Calculations with PBEsol, performed in VASP, are used to locate the thickness of a film with (100) faces at which Al2O3 (C2/m) has a minimum direct gap of 4.55 eV, within 0.01 eV. Within this study, a crystal can be computed at 5.7, 11.5, 17.2 and 22.9 Å only.

At 11.5 Å, the starting point, the calculation returns 4.51 eV.
The value falls short of the target. Since one point alone gives no direction, a further run follows at 5.7 Å, yielding 4.31 eV.
The last step went the wrong way, so the next run is at 22.9 Å, on the other side. It gives 4.57 eV.
With the target enclosed by the runs at 11.5 Å and 22.9 Å, the search continues at 17.2 Å and obtains 4.55 eV.
With this result inside the tolerance, the search is complete after four runs.